Screening crystals of space group Cm by volume per atom

In this exercise, the volume per atom of 10 crystals of space group Cm is calculated one candidate at a time, using rVV10 in the unnamed code, until one comes within 0.700 Å³ of 22.071 Å³. The table below lists the mean atomic mass of each candidate, which is already known.

```
candidate  mean atomic mass (u)
Bi3SbTe6                    151
TaMoS4                       68
Sn2Te2SeS                   101
GaIn5Se6                     93
W4TeSe7                     118
In2B4AsN5                    35
WTeSe                       130
Al3B4N7                      16
Sn4NClF4                     60
MoSnSe2S2                    73
```

To guide the choice, we rely on earlier results for crystals of space group Cm: where the mean atomic mass is higher, the volume per atom is mostly larger as well.

We start with Sn2Te2SeS. Its volume per atom is calculated to be 31.391 Å³. Since the value is too high, we try Sn4NClF4, whose mean atomic mass is lower at 60 u. The result is 21.988 Å³. The target of 22.071 Å³ is met within the tolerance, so this is the crystal we wanted.